Among 10 crystals of space group Imm2, I searched for one with a minimum optical phonon frequency of 51.2 cm⁻¹, within 2.0 cm⁻¹. The calculations used r2SCAN in VASP, one candidate per run. The mean nearest-neighbour distance of every candidate is already known from earlier calculations. I have listed them below.

```
candidate,mean nearest-neighbour distance (Å)
Mg3Te2Se,2.65
KNO2,1.64
GaIn2SbN2,2.16
B3As2P,2.00
AlIn2As3,2.52
Ga3SbAs2,2.48
Al2InSbP2,2.45
Al2InSb3,2.70
In3AsPN,2.41
Ga3AsPN,2.21
```

I went by a trend seen in earlier results for crystals of space group Imm2. Those with a larger mean nearest-neighbour distance mostly have a lower minimum optical phonon frequency.

The first candidate is B3As2P. Its minimum optical phonon frequency comes out as 190.8 cm⁻¹. The value is too high. Next came Al2InSb3, with a larger mean nearest-neighbour distance of 2.70 Å. That gives 52.4 cm⁻¹. That settles it, after two runs in total.